I search 13 indium-doped crystals for a maximum gap near the Fermi level of 1.00 eV, within 0.05 eV. Each candidate gets its own r2SCAN+D3(BJ) calculation in VASP 6.6.1.

Earlier calculations give the distance to the site's neighbours for each candidate, listed below.

| candidate | crystal structure | defect | mean distance to neighbours (Å) |
|---|---|---|---|
| WMoS4 | P-6m2 | In-doped, cell of 24 atoms | 2.537 |
| ZnSnTe2 | R3m | In-doped, cell of 28 atoms | 2.800 |
| HfSnS4 | P3m1 | In-doped, cell of 24 atoms | 2.611 |
| SiS2 | CdI2 type | In-doped, cell of 27 atoms | 2.521 |
| MgSnO2 | Pm | In-doped, cell of 24 atoms | 2.293 |
| Sn4Se5S3 | Cm | In-doped, cell of 24 atoms | 2.690 |
| BaSnF4 | P4/nmm | In-doped, cell of 24 atoms | 2.185 |
| MoS2 | R3m | In-doped, cell of 36 atoms | 2.578 |
| As2Te3 | R-3m | In-doped, cell of 35 atoms | 2.827 |
| SnF4 | I4/mmm | In-doped, cell of 25 atoms | 2.081 |
| CdPbTe2 | R3m | In-doped, cell of 28 atoms | 2.878 |
| Hf2SeS3 | P3m1 | In-doped, cell of 24 atoms | 2.614 |
| Mg2Al2Se5 | P-3m1 | In-doped, cell of 36 atoms | 2.582 |

The choice follows a trend from earlier results for indium-doped crystals: a larger distance to the site's neighbours mostly comes with a smaller maximum gap near the Fermi level.

1. My first calculation is for In-doped Mg2Al2Se5 and gives 1.57 eV.
2. Too high, so I move to a larger distance to the site's neighbours. In-doped Sn4Se5S3 has 2.690 Å and comes out at 0.99 eV.

That is within the tolerance, so this is the crystal the search was for.